The task is to find, among 10 films that contain lithium, a crystal whose ionisation energy is 2.83 eV to within 0.10 eV. The ionisation energy is computed with PBE in GPAW, one crystal after another. From earlier calculations we have the following values of band gap for the candidates.

```
candidate           crystal structure                    film  band gap (eV)
LiPS3(110)                       C2/m                  11.3 Å          2.070
Li3Bi(10-11)                 P6_3/mmc                  11.2 Å          0.623
Li3As(110)                      Fm-3m                  19.5 Å          1.177
Na3Li3Sb2(11-20)                 P3m1                  10.1 Å          0.690
LiP5(100)                      Pna2_1                  10.5 Å          0.629
Li2NbBiO6(11-20)                  R-3                  10.5 Å          0.728
Li2Ga2TeSe3(11-20)                  –  8 Å, Te at the surface          1.248
BaLiBi(10-10)                   P-62m                   7.3 Å          0.416
CaLiAs(10-10)                   P-62m                  18.6 Å          0.874
LiScS2(11-20)                    R-3m                   3.7 Å          2.895
```

Earlier results for films that contain lithium show that those with a larger band gap mostly have a higher ionisation energy. We use this to decide which candidate to try next.

For Li2NbBiO6(11-20), the first crystal we calculate, the ionisation energy is 7.08 eV. That is too high, so the next candidate has a smaller band gap: Li3Bi(10-11), with 0.623 eV. It gives 3.26 eV. The value exceeds the target. Next is BaLiBi(10-10), with a smaller band gap, namely 0.416 eV. The calculation gives 2.78 eV. The search ends here, since this is the crystal we wanted.